Among 11 crystals that contain potassium, we look for one with an elastic constant C12 of 43 GPa, within 2 GPa. The elastic constant C12 is calculated with PET-MAD-S 1.6 using UPET, for one candidate after another. Earlier calculations already give the volume per atom of each candidate, as listed in the table below.

\begin{tabular}{lrr}
\hline
candidate & structure & volume per atom (Å³) \\
\hline
KYS2 & R-3m & 25.92 \\
K2ZrWO6 & P4/mmm & 13.34 \\
KZrPBr2 & P-6m2 & 31.41 \\
KTaS3 & cubic perovskite & 22.68 \\
KTe2Se6 & R-3m & 34.48 \\
KSnBi & P6\_3mc & 38.48 \\
KInSn & half-Heusler & 33.61 \\
K2ZrWSe6 & P4/mmm & 26.86 \\
K2ZnCdBi2 & P-6m2 & 34.70 \\
K6NbPSe8 & R3 & 31.91 \\
K4BeAsP & R3m & 32.89 \\
\hline
\end{tabular}

Since earlier results for crystals that contain potassium show that a larger volume per atom mostly goes with a lower elastic constant C12, we can use the volume per atom to guide the choice.

We begin with KInSn. Its elastic constant C12 comes out as 13 GPa. Below the target: a smaller volume per atom is needed, and KYS2, at 25.92 Å³, gives 24 GPa. That is too low, so the next candidate should have a smaller volume per atom: KTaS3, at 22.68 Å³. It gives 44 GPa. That is close enough to 43 GPa, and the search ends with this crystal.